## Setting the mean nearest-neighbour distance of Ca2TaBiO6 (I4/m) by adjusting the pressure

This page records a search for the pressure at which the mean nearest-neighbour distance of Ca2TaBiO6 (I4/m) comes to 2.081 Å, with a tolerance of 0.001 Å. All runs use LDA in VASP. Any answer must be taken from the settings that can actually be run, which are 0, 2, 4 and 8 GPa.

We start at 8 GPa, which gives 2.069 Å. So far the result is too low, and we know that pressure usually brings the atoms closer together. That points to 4 GPa as the next setting. It gives 2.081 Å. That is close enough to the target of 2.081 Å, and the search stops after two runs.